**Aluminium-doped crystals that contain iron: selection by change in volume per atom**

Question: which of 11 aluminium-doped crystals that contain iron has a change in volume per atom of 1.938 %, within 0.100 %? The change in volume per atom is calculated with PBEsol in VASP, one candidate at a time. For each candidate, the distance to the site's neighbours from earlier calculations is as follows.

```
candidate,crystal structure,defect,mean distance to neighbours (Å)
FeSe3C,R-3c,"Al-doped, cell of 30 atoms",2.424
Zr2Fe,I4/mcm,"Al-doped, cell of 24 atoms",2.798
CdFe2O4,I4_1/amd,"Al-doped, cell of 28 atoms",1.930
Fe3Si,Fm-3m,"Al-doped, cell of 32 atoms",2.443
GaFe3,P6_3/mmc,"Al-doped, cell of 24 atoms",2.557
ScTaFe2,Heusler,"Al-doped, cell of 32 atoms",2.701
FeCo,CsCl type,"Al-doped, cell of 32 atoms",2.452
FeCo3Ni3Pt,P-4m2,"Al-doped, cell of 32 atoms",2.569
GeFe2O4,spinel,"Al-doped, cell of 28 atoms",1.784
FeNiAs4,R-3m,"Al-doped, cell of 24 atoms",2.638
Fe2SnPbO6,R3,"Al-doped, cell of 40 atoms",2.019
```

Earlier results for aluminium-doped crystals that contain iron show that those with a larger distance to the site's neighbours mostly have a larger change in volume per atom. This guides the choice of candidates.

1. Starting with Al-doped GaFe3 gives 0.109 %.
2. The value is below the target. The next candidate, Al-doped ScTaFe2, has a larger distance to the site's neighbours (2.701 Å) and gives 1.508 %.
3. Linear estimate from the last two points: target at a distance to the site's neighbours of about 2.745 Å. Closest remaining candidate: Al-doped Zr2Fe, at 2.798 Å. Result: 1.922 %.

This meets the target within the tolerance, and the search among the crystals ends here.